For GeC (single layer), the question is which strain along a shortest lattice vector under uniaxial stress brings the mean nearest-neighbour distance to 1.8689 Å within 0.0005 Å. Calculations with PBEsol in GPAW were used to find out. The calculations were limited to the settings -0.8, 0, +0.8 and +1.6 %. Any answer therefore refers to one of these values rather than to a point in between.

I started at 0 %, which gives 1.8674 Å.

It is known that stretching a crystal usually moves its atoms apart. As the result up to this point was too low, this pointed towards +1.6 %, which gave 1.8699 Å.

A linear estimate based on the last two runs gives about +0.96 %. The nearest available setting is +0.8 %, and there the result is 1.8687 Å.

This lies close enough to the target of 1.8689 Å, and the search was therefore stopped after three runs.